# Candidates for a target minimum direct gap among films that contain silicon

The task is to find which of 12 films that contain silicon has a minimum direct gap of 1.40 eV, within 0.10 eV. Single-candidate runs with PBE in VASP 6.6.1 are used.

The candidates and their mean nearest-neighbour distance, taken from earlier calculations:

<table>
<tr><th>candidate</th><th>crystal structure</th><th>film</th><th>mean nearest-neighbour distance (Å)</th></tr>
<tr><td>ZrSiO4(110)</td><td>I4_1/amd</td><td>7.1 Å</td><td>1.73</td></tr>
<tr><td>NaLiSi4N6(110)</td><td>–</td><td>9 Å, Na at the surface</td><td>1.79</td></tr>
<tr><td>Si3F(111)</td><td>–</td><td>10 Å, H-capped, F at the surface</td><td>2.00</td></tr>
<tr><td>Al4SiO8(001)</td><td>C2/m</td><td>14.8 Å</td><td>1.78</td></tr>
<tr><td>LaTaSi2O8(100)</td><td>I-4m2</td><td>6.9 Å</td><td>1.74</td></tr>
<tr><td>Si3Br(111)</td><td>–</td><td>10 Å, H-capped, Br at the surface</td><td>2.30</td></tr>
<tr><td>ZnSiP2(110)</td><td>I-42d</td><td>17.2 Å</td><td>2.28</td></tr>
<tr><td>MgSiO3(11-20)</td><td>R-3</td><td>4.8 Å</td><td>1.77</td></tr>
<tr><td>SiPb(10-10)</td><td>wurtzite</td><td>3.8 Å</td><td>2.68</td></tr>
<tr><td>SiGeO4(100)</td><td>Cmmm</td><td>12.3 Å</td><td>1.78</td></tr>
<tr><td>Si5SnC2(010)</td><td>Cm</td><td>3.6 Å</td><td>1.95</td></tr>
<tr><td>Sc2TiSiO7(010)</td><td>Cm</td><td>13.2 Å</td><td>1.79</td></tr>
</table>

Earlier results for films that contain silicon show that those with a larger mean nearest-neighbour distance mostly have a smaller minimum direct gap. This guides the choice of candidates.

Run 1: Sc2TiSiO7(010), minimum direct gap 3.71 eV. This is too high, so a crystal with a larger mean nearest-neighbour distance is next: Si3Br(111), with a mean nearest-neighbour distance of 2.30 Å. It gives 1.45 eV. With a deviation from 1.40 eV inside the tolerance, this crystal is the one sought.